The question here is at which share of Cr replaced by V the net spin moment per atom of CrClO (single layer) reaches 0.763 μB, within 0.020 μB. Calculations with PBE in SIESTA 5.4.2 answer it. Keep in mind that we can only run the calculations at 0, 25, 50, 75 and 100 %, so the answer has to be one of those settings.

Starting at 50 %, the value is 0.833 μB. That is too high, and one run alone does not tell which way to go, so the second run is at 75 %. It gives 0.750 μB. Since this is within the tolerance, the search is finished, with two runs in total.